We ask which of 13 crystals of four elements has a formation energy of -2.53 eV/atom, within 0.10 eV/atom. We compute the formation energy for one candidate at a time with MACE-MPA-0+D3(BJ) in MACE.

Known values of the mean nearest-neighbour distance, from earlier calculations, are listed for each candidate in the table.

```
candidate	structure	mean nearest-neighbour distance (Å)
Sc2AlInN4	Pmmm	2.1571
Al2Ga3As4P	R3m	2.4266
LiZr2BiS6	Pmm2	2.4602
TaPbSbO6	F-43m	2.0771
LaBiS2O	P4/nmm	2.5231
SrTaSbO6	F-43m	2.0703
Ce2AlGaO6	R-3	2.0078
Sr2InSbO6	P4/mmm	2.1583
MgZn2CdO4	R3m	2.0023
Al3Ga2InP6	Cm	2.3736
NaLaHf2O6	I-42m	2.1630
LaLuTa2O8	C2	1.9812
SrCaTi2O6	P4mm	2.0484
```

The choice of candidates follows a trend in earlier results for crystals of four elements. There, a larger mean nearest-neighbour distance mostly comes with a higher formation energy.

Our first candidate, LaBiS2O, yields -1.95 eV/atom. This exceeds the target. The next candidate has a smaller mean nearest-neighbour distance. We choose Al2Ga3As4P, with 2.4266 Å, which yields -0.38 eV/atom. Contrary to the trend, Al2Ga3As4P takes us further from the target. This shows that the mean nearest-neighbour distance does not decide everything. We continue. Since the value is above the target, we try SrCaTi2O6, with a smaller mean nearest-neighbour distance of 2.0484 Å. This gives -3.35 eV/atom. A straight line through the last two results puts the target at a mean nearest-neighbour distance of about 2.1528 Å. Among the remaining candidates, Sc2AlInN4 comes nearest, at 2.1571 Å. It gives -1.28 eV/atom. We draw a straight line through the last two results. It places the target near a mean nearest-neighbour distance of 2.0915 Å. The nearest remaining candidate, TaPbSbO6 at 2.0771 Å, gives -2.10 eV/atom. Since the value is above the target, we try SrTaSbO6, with a smaller mean nearest-neighbour distance of 2.0703 Å. This gives -2.58 eV/atom. The search is complete after six runs, as this crystal meets the target within the tolerance.